I wanted to find which of 9 crystals of space group P6_3/mmc has an elastic constant C33 of 44 GPa, within 2 GPa, calculating the elastic constant C33 for one candidate at a time with MACE-MPA-0+D3(BJ) in MACE.

The table below gives the volume per atom of each candidate, taken from earlier calculations.

```
candidate  volume per atom (Å³)
InTe                     35.297
RbZnCl3                  25.568
RbNiCl3                  24.921
InS                      27.120
NaAgCO3                  12.904
KLiS2                    22.058
Cs3AgO                   37.833
ScAlO3                   10.396
InSe                     30.354
```

Among crystals of space group P6_3/mmc, earlier results indicate that a larger volume per atom usually comes with a lower elastic constant C33. This tells me which candidate to try.

Starting candidate: KLiS2, result 47 GPa. Since the value exceeds the target, I took RbNiCl3, whose volume per atom is larger at 24.921 Å³. The result was 59 GPa. The result for RbNiCl3 moved away from the target, against the rule of thumb, so volume per atom alone does not settle the matter. I continued the search. To bring the value down, I picked InS, with a larger volume per atom (27.120 Å³), and got 76 GPa. Against the rule of thumb, InS moved away from the target. Since the volume per atom does not decide everything, I carried on. To bring the value down, I picked InSe, with a larger volume per atom (30.354 Å³), and got 45 GPa. This is the crystal the search was meant to find, and no further candidates need checking.